In this search, the setting that changes is the share of Ba replaced by Sr, and the goal is an electronic permittivity of 4.3 for BaO (NiAs type), within 0.1. All runs use PBEsol in the unnamed code. It helps to keep in mind that the calculations cover just 0, 33.3, 66.7, 83.3 and 100 %, and nothing beyond these settings.

At 33.3 %, the starting point, the result is 4.5. That is too high, and a single run does not show which way to move, so a second run is made at 0 %. It gives 4.7. A linear estimate from the last two runs puts the target near 67 %. The nearest setting we can use is 66.7 %, and it yields 4.3. That result lies within the tolerance, and the search ends here, after three runs.